Calculations with r2SCAN, performed in the unnamed code, are used to locate the share of Se replaced by S at which Zn2AlAgSe4 (I-42m) has a density of 4.36 g/cm³, within 0.05 g/cm³. Calculations are available only at the following settings: 0, 25, 50, 75 and 100 %.

An initial run is made at 0 %, and it gives 5.10 g/cm³. Since the first run already used an extreme setting and its result came out too high, there was no choice about the direction of the next step. That step was 50 %, with a result of 4.61 g/cm³. On a linear estimate from the last two runs, the target lies near 76 %. The nearest setting on offer is 75 %, with a result of 4.33 g/cm³. With this result inside the tolerance, the search is complete after three runs.